For AlCu2Ir (R3m), the density depends on the pressure. We look for the setting that gives 11.655 g/cm³, within 0.020 g/cm³, using r2SCAN in VASP. The choice is restricted. Runs are possible at 0, 2.5, 5 and 7.5 GPa, and not at values in between.

Our first run is at 0 GPa. It yields 11.262 g/cm³. Here the result is too low. Since pressure raises the density, we can tell where to look rather than guess. The next run uses 5 GPa, and it yields 11.536 g/cm³.

A straight line through the last two runs reaches the target at about 7.2 GPa. The nearest available setting is 7.5 GPa, which gives 11.664 g/cm³. That value is near enough to the target, so we stop after three runs.